Worked exercise: searching crystals of space group P3m1 that contain phosphorus for a given minimum direct gap

Among 11 crystals of space group P3m1 that contain phosphorus, one with a minimum direct gap of 2.403 eV, within 0.070 eV, is to be found. Candidates are calculated one by one with PBE+D3(BJ) in CP2K 2026.2. These calculations start from structures that had already been relaxed with PBEsol.

The following table gives the known mean atomic mass of each candidate.

```
candidate   mean atomic mass (u)
Al2SbP                      51.7
AlGaIn2P4                   56.3
AlInP2                      50.9
Al4Ga2As5P                  54.4
Al3AsP2                     36.3
AlGaInP3                    50.7
GaIn3P4                     67.3
Al2AsP                      40.0
AlIn5As3P3                  76.6
Ga3InP4                     56.0
AlGa2P3                     43.2
```

Since earlier results for crystals of space group P3m1 that contain phosphorus show the minimum direct gap mostly falling as the mean atomic mass rises, we choose candidates with this in mind.

Our first choice is AlIn5As3P3, which gives 0.353 eV. Since the value is too low, we look for a lower mean atomic mass. Al2AsP, at 40.0 u, gives 2.188 eV. The value falls short, which points to a crystal with a lower mean atomic mass. For Al3AsP2 (mean atomic mass 36.3 u) the calculation yields 2.402 eV. Since this crystal meets the target, the search is finished after three runs.